### Picking a crystal with a given band gap from crystals that contain sulfur

The question here is which of 14 crystals that contain sulfur has a band gap of 1.144 eV, within 0.100 eV. We calculate the band gap for one candidate at a time with HSE06@PBE in GPAW 26.7.0. These calculations start from structures that had already been relaxed with PBEsol. Known mean atomic mass of the candidates:

```
candidate  structure  mean atomic mass (u)
Pb4Te2SeS       P2/m                149.38
CdS        rock salt                 72.23
Zn4TeS3         Amm2                 60.66
ZnCd3S4         Cmmm                 66.36
ZnCd2S3           C2                 64.40
Mg2SeS          P3m1                 39.91
ZnCd3SeS3         Cm                 72.22
Zn5Te2S3          C2                 67.83
Ga2TeS2       I4_1md                 66.23
Zn4SeS3        P-43m                 54.58
SiSeS             P1                 46.37
Sr2SO         P4/mmm                 55.82
CdSn2PbS4       C2/m                 85.66
BaCSNCl       P2_1/m                 46.17
```

In earlier results for crystals that contain sulfur, the crystals with a smaller band gap were mostly the ones with a higher mean atomic mass, so we use the mean atomic mass to guide the search.

Our first calculation is for Mg2SeS. The result is 3.678 eV.

That is too high. The next candidate, CdS, has a higher mean atomic mass (72.23 u) and gives 1.125 eV.

This is close enough to the target of 1.144 eV, so the search ends with this crystal after two runs.